Here the task is to pick, out of 11 crystals of three elements, one whose minimum direct gap is 1.35 eV, within 0.09 eV. Each candidate is run separately with LDA in SIESTA 5.4.2. Each candidate's mean atomic mass is already available and listed here.

```
candidate        mean atomic mass (u)
AlInP2 (R3m)                    50.94
MoSeS (R3m)                     68.99
AlGaSe3 (Cm)                    66.72
LiAgCl2 (R-3m)                  46.43
HfSiC2 (Cm)                     57.65
AuIrS2 (R-3m)                  113.33
AlInAs2 (P-4m2)                 72.91
Na2MgSe2 (Ibam)                 45.65
Mo4SeS7 (Pm)                    57.27
AlBN2 (P-4m2)                   16.45
InAlSb2 (R3m)                   96.33
```

For crystals of three elements, earlier results suggest that a higher mean atomic mass usually comes with a smaller minimum direct gap, so the choice follows that trend.

For AlInP2, the first candidate, the calculation gives 1.68 eV. Since the result is above the target, I picked HfSiC2, with a higher mean atomic mass of 57.65 u, and got 0.74 eV. Drawing a straight line through the last two points, the target sits near a mean atomic mass of 53.30 u. The closest remaining candidate is Mo4SeS7 at 57.27 u, which gives 1.31 eV. This crystal matches 1.35 eV within tolerance, which ends the search.